Which of 12 crystals that contain iodine had a minimum direct gap of 4.197 eV, within 0.100 eV? To find out, we calculated the minimum direct gap of one candidate at a time, using HSE06@PBE in GPAW 26.7.0. Before these calculations, the crystal structures had been relaxed with LDA. The mean atomic mass of each candidate was known beforehand and is listed below.

```
candidate           structure  mean atomic mass (u)
Na2ICl                   R-3m                  52.1
Cs2Nb2I3Br3              Amm2                 107.2
Sr2IBr3                 P-6m2                  90.3
Cs2SnPbI6                P4/m                 135.3
Tl2ICl                   R-3m                 142.8
BiSeI                    Pnma                 138.3
CsPbI3       cubic perovskite                 144.2
Ag2ICl                   R-3m                  94.5
Pb4ICl7                    Pm                 100.3
Na3ICl2                 P-6m2                  44.5
K2ICl                    R-3m                  60.1
Rb2ICl                   R-3m                  83.3
```

We used a trend seen in earlier results for crystals that contain iodine: those with a higher mean atomic mass mostly had a smaller minimum direct gap. This guided which candidate we picked. As the first candidate we took BiSeI. The result was 2.181 eV. The result was below the target. We therefore picked Sr2IBr3, with a lower mean atomic mass of 90.3 u, and got 4.184 eV. The value lay within the tolerance, so this crystal was the one, and the search was complete after two runs.